To identify which of 13 crystals of space group P6/mmm has a maximum zone-centre phonon frequency without LO shift of 138.53 cm⁻¹, within 20.00 cm⁻¹, candidates are calculated singly with PET-MAD-S 1.6 in UPET 0.3.1.

Values of volume per atom for all candidates are available from previous calculations:

| candidate | volume per atom (Å³) |
|---|---|
| LuB2 | 11.026 |
| LaAg3Si2 | 19.712 |
| Li4CuAsF3 | 12.727 |
| Al3Mo4 | 14.934 |
| LaB2 | 13.671 |
| SrSn2 | 32.678 |
| Nb | 18.474 |
| Nb4Cu3 | 15.302 |
| LaIr3Pb2 | 21.106 |
| Li2La | 26.538 |
| CaW6O18 | 14.279 |
| Cu3W4 | 13.940 |
| HfBe2 | 13.123 |

As a guide, earlier data on crystals of space group P6/mmm show that the maximum zone-centre phonon frequency without LO shift is mostly lower for those whose volume per atom is larger.

The first candidate is CaW6O18, with a calculated maximum zone-centre phonon frequency without LO shift of 940.80 cm⁻¹. The value lies above the target, so SrSn2, whose volume per atom is larger at 32.678 Å³, is calculated next. It gives 150.24 cm⁻¹. SrSn2 meets the target with 150.24 cm⁻¹, after two runs.